Which of 10 crystals with the rock-salt structure has a density of states near the Fermi level of 0.628 states/eV per atom, within 0.020 states/eV per atom? The density of states near the Fermi level is calculated for one candidate at a time with AM05 in Elk 10.4.9. Structural relaxation preceded the calculations and was done with r2SCAN. Already available for all candidates is the mean atomic mass, listed here.

| candidate | mean atomic mass (u) |
|---|---|
| CdSe | 95.69 |
| ZrN | 52.62 |
| PdTe | 117.01 |
| HfN | 96.25 |
| PdH | 53.71 |
| HfB | 94.65 |
| CdO | 64.20 |
| TaC | 96.48 |
| LaTe | 133.25 |
| HfC | 95.25 |

Among crystals with the rock-salt structure, a higher mean atomic mass has mostly gone with a higher density of states near the Fermi level in earlier results, and the search uses this as a guide. Starting with HfB, the calculation gives 0.550 states/eV per atom. For TaC, chosen for its higher mean atomic mass of 96.48 u after a result that was too low, the calculation gives 0.309 states/eV per atom. With TaC, the result moved away from the target, so factors other than the mean atomic mass play a part. The search goes on. For LaTe, chosen for its higher mean atomic mass of 133.25 u after a result that was too low, the calculation gives 0.748 states/eV per atom. The last two results, joined by a straight line, point to a mean atomic mass of about 123.20 u. Taking PdTe (117.01 u), the closest remaining, gives 0.634 states/eV per atom. Since the result falls within the tolerance of the target, this crystal is the answer and the search ends.